The aim was a uniaxial stress of -0.90 GPa for AlGaIn2Sn8P4 (P-6m2), within 0.08 GPa, by adjusting the strain along [0001] under uniaxial stress. All runs were r2SCAN calculations in the unnamed code. I should mention that I'm limited to -1.5, -0.75, +0.75 and +1.5 %, and runs at any other setting aren't possible.

I started at +0.75 %, which gave 0.38 GPa. Because more stretching needs more tensile stress, a value that is too high tells you which side of the range to search. I therefore went to -0.75 % and got -0.44 GPa.

Fitting a straight line to the last two runs points to about -1.59 %. The run at -1.5 %, as close to that as the settings allow, gave -0.91 GPa. That falls within the tolerance, so no further runs were needed.

The table below gathers all of those runs, in the order they were made.

```
strain (%)  uniaxial stress (GPa)
0.75                         0.38
-0.75                       -0.44
-1.5                        -0.91
```